Picking a candidate from crystals of space group Cm by band gap

Among 9 crystals of space group Cm, we want one whose band gap is 4.14 eV, within 0.05 eV. The band gap is calculated for each candidate in turn, with r2SCAN in the unnamed plane-wave code. The geometries were taken as relaxed with PBE, a different method from the one used for these results.

We already have the mean atomic mass for all candidates, as shown in the table.

| candidate | mean atomic mass (u) |
|---|---|
| AlGa2In3As6 | 80.0 |
| MgCd3O4 | 53.2 |
| Ni5Pt3Si8 | 69.0 |
| AlGa2In3P6 | 58.1 |
| MgHfO3 | 50.2 |
| ZnHgS2 | 82.5 |
| AlGa2In3Sb6 | 103.5 |
| Zr4HfC2N3 | 60.9 |
| FePdPt | 119.1 |

Within crystals of space group Cm, the band gap is mostly smaller when the mean atomic mass is higher, based on earlier results. We lean on that here.

Starting with MgCd3O4, we get a band gap of 0.72 eV. Below target, so on to MgHfO3, where the mean atomic mass is lower (50.2 u). It gives 4.16 eV. This is the crystal we were looking for, so the search stops after two runs.